The transverse speed of sound of 11 crystals that contain nickel is calculated one candidate at a time, with PBEsol in the unnamed code, until one reaches 2.273 km/s within 0.070 km/s. The candidates and their known mean atomic mass are as follows.

| candidate | mean atomic mass (u) |
|---|---|
| TaAlNiIr (P4mm) | 115 |
| Ni2SiGe (Pmm2) | 55 |
| Ta2CoNi (Pmmm) | 120 |
| Y2ZnNiO6 (R-3) | 40 |
| InNiSn (half-Heusler) | 97 |
| NiCu2Ag (P4mm) | 73 |
| La2AlGaNi8 (P-6m2) | 70 |
| MnNiC2O6 (R-3) | 23 |
| Li2NiO2 (Immm) | 21 |
| NiAuSn (I4/mmm) | 125 |
| Ta8Ni3Pt (P422) | 152 |

Within crystals that contain nickel, earlier results show mean atomic mass and transverse speed of sound mostly moving in opposite directions, a higher mean atomic mass with a lower transverse speed of sound. This guides the search.

1. Li2NiO2 is calculated first and gives 3.779 km/s.
2. This is too high, so the next candidate has a higher mean atomic mass: Ta2CoNi, with 120 u. It gives 2.015 km/s.
3. The value falls short of the target, so the next candidate has a lower mean atomic mass. InNiSn, at 97 u, gives 2.283 km/s.

This meets the target within the tolerance, so the search ends here with this crystal.